Here we search for one setting. What biaxial strain in the (0001) plane brings the minimum direct gap of MgCd2Te3 (P3m1) to 1.692 eV? We accept any result within 0.010 eV. The runs use GPAW 26.7.0 with HSE06@PBE. Before these calculations, each structure was relaxed with PBEsol. Runs are possible at -1, 0, +1 and +2 %, and at no other setting.

Run one, at 0 %, gives 1.899 eV. The result lies above the target. One run gives no direction, so we test -1 %. That gives 1.913 eV. That moved us away from the target. We turn around and try +1 %. The result is 1.819 eV. That step helped, but not enough. We take the next one in the same direction, to +2 %. It returns 1.693 eV. That is within the tolerance, so the search ends.